The question is at which pressure the band gap of LiScF4 (R-3m) reaches 5.99 eV, within 0.01 eV. I answered it with PBE calculations in Quantum ESPRESSO. Only the following settings are available for the runs: 0, 2.5, 5 and 7.5 GPa.

At 0 GPa the result is 6.06 eV. Too high on the first try, and that try was already at one end of the range. So the remaining candidates all lie on one side, and the next run uses 5 GPa, giving 5.99 eV. That is within the tolerance, so the search stops here.